The question is at which biaxial strain in the (001) plane the density of Ge2Sn2Te3Se (Pm) reaches 6.06 g/cm³, within 0.01 g/cm³, and r2SCAN+rVV10 calculations in VASP are used to find it. The choice is restricted to -0.5, 0, +0.5 and +1 %, since those are the only settings at which runs can be made.

Starting at 0 %, the calculation yields 6.01 g/cm³. The value so far is too low, and since stretching a crystal usually lowers its density, the next setting to try is −0.5 %, which gives 6.06 g/cm³. This is close enough to the target of 6.06 g/cm³, and the search ends after two runs.